The aim here is to find, among 12 crystals that contain tin, one with a maximum zone-centre phonon frequency without LO shift of 533.1 cm⁻¹ to within 20.0 cm⁻¹. Each candidate gets its own PBEsol calculation in GPAW, one after the other. Earlier calculations already give the volume per atom of each candidate, listed below.

| candidate | structure | volume per atom (Å³) |
|---|---|---|
| Si2GeSn | P3m1 | 24.06 |
| CsSnAs | P6_3mc | 34.81 |
| CsKSnF6 | P3m1 | 17.50 |
| LuAuSn | half-Heusler | 23.50 |
| Ge3Sn | P-3m1 | 25.70 |
| CdSnP2 | P3m1 | 25.22 |
| Sn4SeS3 | Pm-3m | 24.29 |
| Si4Ge5Sn | I-4 | 22.62 |
| Ba2SnPbO6 | Fm-3m | 14.82 |
| Mg2Sn | antifluorite | 25.45 |
| CuAu3Sn4 | P-3m1 | 21.43 |
| Si7SnC8 | F-43m | 11.02 |

Earlier results for crystals that contain tin show that those with a larger volume per atom mostly have a lower maximum zone-centre phonon frequency without LO shift. We use this to guide the choice.

Our first calculation, for Mg2Sn, gives 218.2 cm⁻¹.

That is too low, so we moved to a crystal with a smaller volume per atom: CsKSnF6, at 17.50 Å³. It gives 542.7 cm⁻¹.

This crystal meets the target of 533.1 cm⁻¹, which completes the search.